**On the strain along [100] under uniaxial stress required for a given volume per atom of GeSnO4 (Cmmm)**

The question is at which strain along [100] under uniaxial stress the volume per atom of GeSnO4 (Cmmm) reaches 10.66 Å³, within 0.01 Å³. I approached it with PET-MAD-S 1.6+D3(BJ) calculations in UPET. Runs are possible at -0.8, 0, +0.8 and +1.6 % and at no other settings.

At 0 %, the calculation gives 10.61 Å³. Because stretching a crystal usually gives it more volume, and the current value is too low, the appropriate next step is +0.8 %. The run there gives 10.66 Å³. The search ends here, with 10.66 Å³ at +0.8 %, after two runs.